This part of the report searches 13 crystals that contain phosphorus for one with an estimated Vickers hardness of 21.53 GPa, within 1.00 GPa, and the estimated Vickers hardness of each candidate is calculated in turn with GFN1-xTB in tblite.

Earlier calculations provide the bulk modulus of all the candidates, and these values are collected in the following table.

```
candidate           bulk modulus (GPa)
Ga5InP6 (Cm)                        71
Al6SbP5 (P3m1)                      71
Al3AsP2 (I-4m2)                     69
B6PN5 (P31m)                       321
Ga8Sb2As3P3 (Pm)                    61
AlInP2 (I-42d)                      70
AlGa5As4P2 (P1)                     56
Al4GaIn3As2P6 (Cm)                  68
B8P3N5 (Cm)                        258
AlGaInP3 (Cm)                       72
Al4Ga2As5P (P3m1)                   64
Al4GaP5 (R3m)                       69
In3AsP2 (P-4m2)                     63
```

The choice of candidates was guided by earlier results for crystals that contain phosphorus, which show that those with a higher bulk modulus mostly have a higher estimated Vickers hardness as well.

The first candidate is Al4GaIn3As2P6, whose estimated Vickers hardness comes out as 4.13 GPa. Since the result is too low, I chose a crystal with a higher bulk modulus next, namely B8P3N5 (258 GPa), and it gives 31.89 GPa. Since the result is too high, I chose a crystal with a lower bulk modulus next, namely AlGaInP3 (72 GPa), and it gives 5.13 GPa. Over three runs, no crystal with the desired properties turned up. According to the guiding rule and the values computed along the way, the bulk modulus of the wanted crystal ought to lie between 72 GPa and 258 GPa, but none of the remaining candidates does. The nearest value we reached was B8P3N5's, at 31.89 GPa.